### Selecting one of the crystals that contain oxygen by its formation energy

Calculations with PBEsol in GPAW are run on 16 crystals that contain oxygen, one after the other, until one has a formation energy of −0.452 eV/atom within 0.100 eV/atom.

The following table gives the volume per atom of every candidate. The values come from earlier calculations.

```
candidate         structure  volume per atom (Å³)
VMnO4                  Cmmm                   9.5
RbO               rock salt                  21.8
CaVO3      cubic perovskite                  10.7
NbBiO4                P-4m2                  12.2
SrNiO2               P4/mmm                  12.6
ZrHf2GeO8              P2/m                  11.8
IrWMoO9                P4mm                  13.4
As2O3                  Pccn                  15.5
AlSbO4               P3_221                  15.4
BSbO4                   I-4                  13.1
MgCuO2                P-6m2                  10.9
HfSnPb2O6             Fm-3m                  13.7
Au2PbO4              I4_1/a                  14.3
ZrHfTi2O8                P2                  12.7
MgNbO3     cubic perovskite                  12.3
ScTaO4                 Cmmm                  11.8
```

The choice is guided by earlier results for crystals that contain oxygen. In these, the formation energy is mostly higher where the volume per atom is larger.

First candidate: ZrHf2GeO8. Result: −3.020 eV/atom.

To bring the value up, a crystal with a larger volume per atom is chosen. This is As2O3 (15.5 Å³), which gives −1.151 eV/atom.

The value is below the target, so we pick a larger volume per atom. RbO has 21.8 Å³ and gives −0.395 eV/atom.

This crystal matches the target. No further candidates are needed.